Which of 9 films that contain tin has a surface energy of 0.25 J/m², within 0.06 J/m²? The surface energy was calculated for one candidate at a time with PBEsol in VASP.

For each candidate, the mean nearest-neighbour distance has already been calculated. These values are collected below.

```
candidate          crystal structure    film  mean nearest-neighbour distance (Å)
SnPb2TeSe2(100)                 Immm   8.7 Å                               2.8582
Mg6SiSn2(001)                   Immm  21.0 Å                               2.7879
SnPb4Se3S2(11-20)               R-3m   8.5 Å                               2.7528
CuSnO2(100)                   P4/nmm   5.7 Å                               2.0240
ZrNiSn(110)             half-Heusler   8.6 Å                               2.5291
SrSnP(100)                    P4/nmm   8.6 Å                               2.6224
Cs2SnI6(111)                   Fm-3m  13.3 Å                               3.1126
Cd2SnO4(010)                    Pbam   5.0 Å                               2.0928
CoSn(10-10)                   P6/mmm   6.0 Å                               2.5076
```

For films that contain tin, earlier results indicate that the surface energy is mostly lower where the mean nearest-neighbour distance is larger. The choice of candidates follows this tendency.

1. A first calculation on Cd2SnO4(010) yields 0.94 J/m².
2. As the result exceeds the target, the search moves to a larger mean nearest-neighbour distance. The next candidate, CoSn(10-10) (2.5076 Å), yields 1.67 J/m².
3. Contrary to the rule of thumb, the result for CoSn(10-10) moved away from the target, so the mean nearest-neighbour distance is evidently not the only factor. The search continues. The next candidate is Cs2SnI6(111), selected for its larger mean nearest-neighbour distance of 3.1126 Å, since the previous value was too high. Its result is 0.06 J/m².
4. The value lies below the target. SnPb2TeSe2(100), whose mean nearest-neighbour distance is smaller at 2.8582 Å, is therefore calculated next and gives 0.29 J/m².

This crystal meets the target within the tolerance and is the one sought.